Which of the crystals that contain gallium has the wanted volume per atom

The aim is to find, among 11 crystals that contain gallium, a crystal whose volume per atom is 25.204 Å³, to within 0.600 Å³. Candidates are calculated one after the other using SCAN in VASP 6.6.1.

The mean atomic mass of each candidate is already known and listed below.

| candidate | structure | mean atomic mass (u) |
|---|---|---|
| TiGa3 | Cu3Au type | 64.3 |
| GaAl3N4 | R-3m | 25.8 |
| Al3GaSb4 | P-4m2 | 79.7 |
| ScGaInN3 | P3m1 | 45.3 |
| Ga4SbN3 | P-43m | 55.3 |
| GaCuO2 | R-3m | 41.3 |
| Ga3InN4 | Pm | 47.5 |
| GaSbN2 | P3m1 | 54.9 |
| Sc3GaN4 | R-3m | 32.6 |
| Ga3Sb2P | Imm2 | 80.6 |
| KGaHg2 | F-43m | 127.5 |

As a guide, earlier results show that crystals that contain gallium with a higher mean atomic mass mostly have a larger volume per atom.

The first crystal calculated is Ga3InN4. Its volume per atom is 12.370 Å³. Since the result is below the target, a crystal with a higher mean atomic mass comes next. Ga3Sb2P, at 80.6 u, gives 25.549 Å³. This crystal is within the tolerance, and the search is complete.